We search for the pressure that brings the lattice parameter a of YSb (rock salt) to 6.11 Å. The tolerance is 0.01 Å. All runs use PW91 in SIESTA 5.4.2. The settings available for runs are 0, 1.5, 3 and 4.5 GPa, and no others.

First run: at 1.5 GPa, the value is 6.16 Å. So far the result is too high. Since pressure usually shortens the lattice parameters, the next run uses 3 GPa. The result is 6.11 Å. This result meets the target. The search stops after two runs.